Aim: find the pressure at which Cs4TiGeCl12 (R-3m) has a minimum direct gap of 2.165 eV, within 0.010 eV. Calculations with PBE in VASP. Available settings for the runs: 0, 2, 4 and 8 GPa. No other values can be run.

Run 1, at 0 GPa, gives 2.280 eV. The starting setting was the end of the available range, and its value was too high. The search can move in one direction only. Next: 4 GPa, giving 2.162 eV. Search complete after two runs: 4 GPa, with 2.162 eV. For exactly 2.165 eV, interpolation gives about 3.90 GPa.